Among 10 crystals of four elements, one is sought whose minimum direct gap is 1.9 eV, within 0.1 eV. Each candidate is calculated in turn, using PBE0 in VASP 6.6.1. The candidates and their known values of mean atomic mass are shown below.

```
candidate   structure  mean atomic mass (u)
Mg2InCuS4       I-42m                    44
KMg2GaS4        I-42m                    36
NaAlCd2Te4      I-42m                    98
AlCd2AuTe4      I-42m                   120
NaMg2AlSe4      I-42m                    52
LiMg2AlSe4      I-42m                    50
Al4GeSb2Se      I-42m                    63
SrGaSiH          P3m1                    47
Na2AlBSe4         I-4                    50
LiAlCd2Te4      I-42m                    96
```

Earlier work on crystals of four elements gives a rule. A higher mean atomic mass mostly means a smaller minimum direct gap. The search follows this rule. The search starts with LiMg2AlSe4. It gives 4.5 eV. The value is too high. So the search moves to a higher mean atomic mass. The next candidate is AlCd2AuTe4 (120 u), which gives 1.9 eV. So this crystal meets the target of 1.9 eV. The search stops.